**Screening crystals of space group Cm for a chosen band gap**

Goal: among 13 crystals of space group Cm, find one whose band gap is 0.47 eV within 0.10 eV. Calculations use r2SCAN in VASP 6.6.1, one crystal at a time. The relaxed structures come from PBE.

We already have the mean atomic mass for each crystal, listed below.

```
candidate  mean atomic mass (u)
Al2GaBN4                   23.8
GaIn3P4                    67.3
Al6AsPN4                   27.0
Al2CuAg                    56.3
Si3C2                      21.7
AlGaInAs3                  72.7
Ge2SnTe3                  107.8
Pt8Si7Ge                  114.4
In2Ni3Au2                 114.2
MgCdSn2O6                  47.0
ZrTi5N4O6                  30.2
Y2GaBN4                    39.3
NiAgAuPd                  117.5
```

In crystals of space group Cm, a smaller band gap mostly goes with a higher mean atomic mass, according to earlier results. This guides the search.

First candidate: Al2GaBN4, with 3.54 eV.

Too high. Next is NiAgAuPd, whose mean atomic mass is higher, at 117.5 u. The result is 0.00 eV.

From the last two results, a straight line gives about 105.1 u for the mean atomic mass. We take Ge2SnTe3 (107.8 u) and get 0.47 eV.

This crystal fits, and the search is done after three runs.